# Matching a wanted maximum atomic spin moment within a set of crystals that contain mercury

We looked for a crystal with a maximum atomic spin moment of 2.704 μB, within 0.200 μB, among 10 crystals that contain mercury. Each candidate was calculated in turn with PBEsol in VASP 6.6.1. Previous calculations supplied the volume per atom of all candidates, which are set out in the following table.

<table>
<tr><th>candidate</th><th>structure</th><th>volume per atom (Å³)</th></tr>
<tr><td>Cu2HgSnO4</td><td>I-42m</td><td>13.70</td></tr>
<tr><td>Mn5HgTe4Se2</td><td>P3m1</td><td>29.16</td></tr>
<tr><td>Al4FeHgSe8</td><td>F-43m</td><td>21.76</td></tr>
<tr><td>MgCd2Cu2HgO6</td><td>Cm</td><td>13.68</td></tr>
<tr><td>Ba2Ca2Fe3HgO8</td><td>P4/mmm</td><td>14.27</td></tr>
<tr><td>Mn3HgTe3S</td><td>P3m1</td><td>28.70</td></tr>
<tr><td>Mn3Al5Cu3Hg</td><td>P4mm</td><td>13.30</td></tr>
<tr><td>ErHgSn</td><td>half-Heusler</td><td>26.74</td></tr>
<tr><td>EuAg3Hg2</td><td>Cmmm</td><td>21.88</td></tr>
<tr><td>MnHg3</td><td>P4/mmm</td><td>19.61</td></tr>
</table>

Earlier results for crystals that contain mercury had shown that those with a larger volume per atom mostly had a larger maximum atomic spin moment, and this guided the choice.

1. Starting with Cu2HgSnO4, the calculation gave 0.144 μB.
2. The result fell short of the target, and a candidate with a larger volume per atom was chosen, EuAg3Hg2 at 21.88 Å³. This gave 6.598 μB.
3. The value lay above the target. The next candidate therefore had a smaller volume per atom: Ba2Ca2Fe3HgO8, with 14.27 Å³, which gave 2.746 μB.

The crystal examined last was accordingly the one being looked for.